**Which of the crystals of three elements has the wanted transverse speed of sound**

Target transverse speed of sound: 2.868 km/s, within 0.100 km/s. Candidates: 17 crystals of three elements. Calculated one by one, PET-MAD-S 1.6, UPET.

Mean nearest-neighbour distance of the candidates, from earlier calculations:

| candidate | structure | mean nearest-neighbour distance (Å) |
|---|---|---|
| Hf3Si3N8 | R-3m | 1.8826 |
| Be6TeS5 | Cm | 2.1277 |
| V2SeS | P-6m2 | 2.4063 |
| AlInBi2 | Pmmm | 3.0442 |
| Rb3NaH4 | C2 | 2.7187 |
| Al2CoRu | P4/mmm | 2.5259 |
| Zn4SO7 | F-43m | 1.7658 |
| CdZnS2 | R3m | 2.3845 |
| Hf3Nb2C5 | I4/mmm | 2.2598 |
| ZnHg4S5 | R3m | 2.4872 |
| Si3Ge3Sn2 | Cm | 2.4537 |
| Ga3Sb2As | Imm2 | 2.5300 |
| YAgS2 | P-42_1m | 2.6395 |
| CsKSe3 | Cmc2_1 | 2.8167 |
| HgPbS2 | P4/mmm | 2.8842 |
| HfSn5C6 | P31m | 2.1823 |
| SnPbC2 | P3m1 | 2.2186 |

Among crystals of three elements, earlier results link a larger mean nearest-neighbour distance to a lower transverse speed of sound in most cases. The choice follows this.

1. Began with Ga3Sb2As, which gives 2.477 km/s.
2. Under target, so smaller mean nearest-neighbour distance next. Candidate V2SeS, mean nearest-neighbour distance 2.4063 Å. Result: 3.922 km/s.
3. Linear estimate: mean nearest-neighbour distance near 2.4965 Å. Nearest remaining candidate is ZnHg4S5, at 2.4872 Å. Got 1.496 km/s.
4. From the last two results, a straight line points to a mean nearest-neighbour distance of about 2.4414 Å. Ran Si3Ge3Sn2 (2.4537 Å): 2.834 km/s.

The crystal we looked for is found. The search ends.